This section describes a search over 8 crystals with the rock-salt structure. The target is a minimum direct gap of 8.140 eV, with a tolerance of 0.100 eV, and each minimum direct gap is computed with G0W0@LDA in ABINIT, one candidate at a time. All structures used here were first relaxed with PBEsol.

Below are the candidates together with their known mean atomic mass.

| candidate | mean atomic mass (u) |
|---|---|
| KCl | 37.3 |
| LiCl | 21.2 |
| NaCl | 29.2 |
| RbCl | 60.5 |
| BaO | 76.7 |
| CsCl | 84.2 |
| LiI | 66.9 |
| CsF | 76.0 |

In crystals with the rock-salt structure, as earlier results show, the minimum direct gap mostly decreases as the mean atomic mass becomes higher. This served as our guide in the search.

Our first candidate, RbCl, gives a minimum direct gap of 7.832 eV.

The result is below the target. We therefore pick NaCl, whose mean atomic mass is lower at 29.2 u, and obtain 8.079 eV.

Since this crystal meets the target, we stop here.